The pressure that gives KZr2BiO6 (Pmm2) a chosen volume per atom

At what pressure does KZr2BiO6 (Pmm2) have a volume per atom of 13.83 Å³, within 0.05 Å³? PBE runs in VASP are used to find out. At 0, 2.5, 5 and 10 GPa a run is possible, and at no other setting.

A first calculation at 0 GPa returns 14.83 Å³.

So far the result is too high, and pressure lowers the volume per atom. That points to 5 GPa, which gives 14.26 Å³.

From the last two runs, a linear estimate gives roughly 8.8 GPa. 10 GPa is the nearest setting on offer, and it yields 13.81 Å³.

Here the search ends, since the result is within the tolerance.